Task: find the pressure that gave Mg3ZnO4 (P4/mmm) a volume per atom of 9.368 Å³, to within 0.030 Å³. The calculations were done with PBE+D3 in Quantum ESPRESSO. Only 0, 2.5, 5 and 10 GPa were open to calculation, so the answer had to be chosen from among these values.

At 0 GPa, the first calculation gave 9.524 Å³. The result so far was too high. Since pressure lowers the volume per atom, the next run used 5 GPa, which gave 9.247 Å³. From the last two runs, a linear estimate put the target at about 2.8 GPa. The nearest setting we could use was 2.5 GPa. It gave 9.380 Å³. With the result inside the tolerance around the target of 9.368 Å³, the search finished after three runs.

All runs from this exercise are collected in the following table in the order in which they were made.

| pressure (GPa) | volume per atom (Å³) |
|---|---|
| 0 | 9.524 |
| 5 | 9.247 |
| 2.5 | 9.380 |